In this example we ask at which biaxial strain in the (10-10) plane the volume per atom of ZnTe (P6_422) reaches 25.1 Å³, within 0.1 Å³. We answer the question with calculations using HSE06 in VASP. In the present case, a calculation can be run at -3, -2, -1 and 0 % only.

At 0 %, the calculated value is 26.1 Å³.
The current value is too high. From physics we expect the following: stretching a crystal usually gives it more volume. Following this, we continue with −2 % and obtain 25.5 Å³.
Assuming a straight line through the two most recent points, we expect the target at about −3.3 %. The run at −3 %, the nearest available setting, gives 25.1 Å³.
Since this value is close enough to the target of 25.1 Å³, the search is complete. It took three runs.